The goal: among 12 crystals that contain indium, find a volume per atom of 15.68 Å³. Within 0.60 Å³ is fine. The volume per atom comes from PBEsol, run in VASP, candidate by candidate.

The table lists the mean atomic mass for each candidate. We have those numbers already.

| candidate | structure | mean atomic mass (u) |
|---|---|---|
| YSc2In2N5 | Cm | 48 |
| Mg2Ga3InO8 | R-3m | 36 |
| YHf2InO7 | C2 | 61 |
| Ga5InSb4As2 | Cm | 92 |
| ScInTe2H2 | Pmm2 | 69 |
| In4AsP2N | R3m | 76 |
| Ga4In3As5P2 | R3m | 76 |
| Ba3In2O6 | I4/mmm | 67 |
| AlIn3As4 | Pm | 84 |
| In5SbAs4 | R3m | 100 |
| In2Ag2Au | Aea2 | 128 |
| GaIn4As2P3 | Cm | 77 |

For crystals that contain indium, a higher mean atomic mass mostly goes with a larger volume per atom. That is what earlier results show. So it guides our choice.

1. For In2Ag2Au, the volume per atom is 20.58 Å³. That's our starting point.
2. Above target. Next is In5SbAs4, whose mean atomic mass is lower, at 100 u. We get 29.49 Å³.
3. That's the wrong way for In5SbAs4, even though the rule of thumb said otherwise. So the mean atomic mass isn't everything. The search goes on. Since we are above the target, the next candidate should have a lower mean atomic mass. We choose YSc2In2N5, whose mean atomic mass is 48 u, and get 12.39 Å³.
4. From the last two points, a straight line gives a mean atomic mass of roughly 58 u. YHf2InO7 is closest among the rest, at 61 u. We get 15.41 Å³.

Good. This is the crystal we wanted.